Crystals of space group Cm screened by maximum zone-centre phonon frequency without LO shift

Starting from 10 crystals of space group Cm, candidates were calculated one by one with PBE in the unnamed code to find one with a maximum zone-centre phonon frequency without LO shift of 642.1 cm⁻¹, within 20.0 cm⁻¹.

Before the search, the volume per atom of each candidate was already known from earlier calculations:

| candidate | volume per atom (Å³) |
|---|---|
| Sc2AlInN4 | 11.15 |
| In2Ni3Sb2 | 18.42 |
| GaIn3Sb4 | 34.85 |
| GaIn2Sb2P | 30.67 |
| Si10GeC | 18.71 |
| GaIn3As4 | 28.09 |
| GaIn2BiSb2 | 35.40 |
| Si2Ge3Pb | 25.27 |
| GaIn3P4 | 25.00 |
| GaIn3N4 | 14.93 |

Among crystals of space group Cm, a larger volume per atom mostly went with a lower maximum zone-centre phonon frequency without LO shift in earlier results, and the search made use of this.

The search started from GaIn3N4, which gave 580.7 cm⁻¹.

To raise the value, a smaller volume per atom was needed. Sc2AlInN4, with a volume per atom of 11.15 Å³, came next and gave 630.3 cm⁻¹.

With this, the crystal matching 642.1 cm⁻¹ had been found, after two runs.